### Matching a wanted minimum direct gap within crystals that contain indium

Which of 14 crystals that contain indium has a minimum direct gap of 0.645 eV, within 0.030 eV? The minimum direct gap is calculated with optB86b-vdW in VASP, one candidate at a time. The crystal structures were relaxed beforehand with PBE+D3(BJ).

Each candidate's mean atomic mass is known beforehand and listed below.

| candidate | mean atomic mass (u) |
|---|---|
| In2SeS (P-3m1) | 85 |
| GaInSeS (P3m1) | 74 |
| InTe (P-6m2) | 121 |
| GaInSe2 (P3m1) | 86 |
| GaInSe2 (P6_3mc) | 86 |
| Ga3InSe2S2 (P3m1) | 68 |
| GaInTeSe (Cm) | 98 |
| GaInSe2 (Cm) | 86 |
| Ga3InSe4 (P3m1) | 80 |
| LiInI2Br2 (P2/m) | 89 |
| InAgI2Br2 (P2/m) | 106 |
| InS (P6_3/mmc) | 73 |
| In4Se3S (P3m1) | 91 |
| GaIn3TeSe3 (Cm) | 97 |

For crystals that contain indium, earlier results link a higher mean atomic mass mostly to a smaller minimum direct gap. The search uses this to choose candidates.

First candidate: GaInTeSe, giving 0.229 eV.

Too low, hence a lower mean atomic mass. In2SeS, at 85 u, gives 0.510 eV.

A linear estimate from the last two results places the target near a mean atomic mass of 79 u. The closest remaining candidate is Ga3InSe4, at 80 u, giving 0.481 eV.

Ga3InSe4 moved the result away from the target, so the mean atomic mass is not the only factor. The search continues. To bring the value up, GaInSeS with a lower mean atomic mass (74 u) is calculated next: 0.629 eV.

The result is within the tolerance, and this crystal is the one sought.